**Searching point defects in crystals that contain sulfur for a target change in volume per atom**

rVV10 calculations in VASP 6.6.1, one candidate at a time, are used to find which of 15 point defects in crystals that contain sulfur has a change in volume per atom of 1.24 % to within 0.20 %.

From earlier calculations, the distance to the site's neighbours of each candidate is known:

```
candidate   crystal structure                      defect  mean distance to neighbours (Å)
SnS2                   P6_3mc                    12.5% Se                             2.61
Bi2S2O                   Cmme  Sb-doped, cell of 30 atoms                             3.03
TiMoSe2S2                P3m1  As-doped, cell of 24 atoms                             2.58
NbVS4                   P-6m2   W-doped, cell of 24 atoms                             2.45
Mo2TeSeS2                P3m1  Sb-doped, cell of 36 atoms                             2.70
WMoTe2S2                 P3m1                      25% As                             2.58
GaTlSeS                 P-6m2  Pb-doped, cell of 32 atoms                             3.02
MoSnS4                  P-6m2                      25% Cl                             2.85
Pt3SnSe4S4               P2/m                    12.5% Cl                             2.66
TaWSe3S                  P3m1  Sb-doped, cell of 24 atoms                             2.71
Sn4Se3S5                  R3m                      25% Sb                             2.75
GaS                      R-3m                    12.5% Al                             2.36
PtSnS4                  P-3m1  Sb-doped, cell of 24 atoms                             2.65
CrMoS4                  P-6m2                      25% As                             2.59
TaS2                      R3m  Te-doped, cell of 24 atoms                             2.83
```

In earlier results for point defects in crystals that contain sulfur, distance to the site's neighbours and change in volume per atom mostly rise together: a larger distance to the site's neighbours goes with a larger change in volume per atom. The next candidate is chosen on that basis. First candidate: Te-doped TaS2, change in volume per atom 2.82 %. To bring the value down, Pt3SnSe4S4 with 12.5% Cl is chosen for its smaller distance to the site's neighbours (2.66 Å). Result: 1.37 %. That is within the tolerance around the target of 1.24 %, so this crystal is the answer. The search took two runs.